## BP (wurtzite): finding the shear strain between [1-100] and [11-20] that gives a wanted band gap

This entry tracks a search for the shear strain between [1-100] and [11-20] that brings the band gap of BP (wurtzite) to 1.062 eV, within 0.040 eV, using r2SCAN calculations in VASP. Bear in mind that we can only look at 0, +2.25, +4.5 and +6.75 %, since those are the settings for which runs can be done here.

A first calculation at 0 % yields 1.205 eV. The first run sat at one end of the available settings and its value came out too high. That leaves only the settings on one side, so the next run uses +4.5 %, which gives 0.700 eV. A straight-line estimate through the last two runs lands at about +1.3 %. Since +2.25 % is the nearest available setting, that was run next, giving 1.043 eV. That is close enough to the target of 1.062 eV, and the search ends.